**Which of the crystals that contain oxygen comes closest to the wanted bulk modulus**

Which of 9 crystals that contain oxygen has a bulk modulus of 157 GPa, within 6 GPa? To find out, we calculate the bulk modulus for one candidate after another with PBEsol in VASP 6.6.1. From previous calculations we already know the formation energy of each candidate. These values are listed here.

| candidate | formation energy (eV/atom) |
|---|---|
| LiInO2 (P4_12_12) | -1.722 |
| Al2Ga2GeO8 (C2/m) | -2.386 |
| NaCaO2 (P4/mmm) | -1.845 |
| HfGe2SnO8 (Cmm2) | -2.186 |
| LuScP2O8 (I-4m2) | -3.055 |
| Si2GePbO8 (C2/m) | -1.947 |
| Ba3SnO (Pm-3m) | -1.514 |
| KNbO3 (R3m) | -2.646 |
| NbTlO4 (Cmmm) | -1.881 |

Among crystals that contain oxygen, a higher formation energy has mostly gone together with a lower bulk modulus in earlier results. We use this to choose the next candidate. A first calculation for LiInO2 gives a bulk modulus of 67 GPa. Below target. A candidate with a lower formation energy is taken: Al2Ga2GeO8, formation energy = -2.386 eV/atom, giving 169 GPa. Fitting a straight line through the two most recent results gives a formation energy of about -2.308 eV/atom, and the nearest remaining candidate, HfGe2SnO8 at -2.186 eV/atom, yields 214 GPa. The result for HfGe2SnO8 moved away from the target, against the rule of thumb, so the formation energy is clearly not all that counts. The search continues. Because the result is too high, we choose NbTlO4 next, whose formation energy of -1.881 eV/atom is higher. Its value is 155 GPa. This is the crystal we were looking for, so the search ends here, after four runs.